The target is a band gap of 2.90 eV, within 0.10 eV, among 14 crystals of two elements. Each candidate is calculated in turn with optB86b-vdW, using VASP. The crystal structures had been relaxed with r2SCAN+D3(BJ) before these calculations.

Below, the candidates appear with their mean atomic mass, which is known in advance.

| candidate | structure | mean atomic mass (u) |
|---|---|---|
| NbS2 | Cmcm | 52 |
| Te2C | R-3c | 89 |
| GaSe | P6_3/mmc | 74 |
| PtP2 | CdI2 type | 86 |
| PtSb2 | P-3m1 | 146 |
| SnS2 | P6_3mc | 61 |
| CuTe | Pmmn | 96 |
| C5F4 | P2_1/c | 15 |
| CS2 | R-3c | 25 |
| GaTe | P-6m2 | 99 |
| Se2C | R-3c | 57 |
| PtPb2 | P31m | 203 |
| NiS2 | P6_3mc | 41 |
| MoS2 | P6_3/mmc | 53 |

Among crystals of two elements, a higher mean atomic mass has mostly gone with a smaller band gap in earlier results, and the search uses this to choose. A first calculation, for CuTe, yields 0.00 eV. The value is below the target. A candidate with a lower mean atomic mass, C5F4 at 15 u, gives 2.99 eV. Here the crystal that was looked for is found, and no further candidates are needed.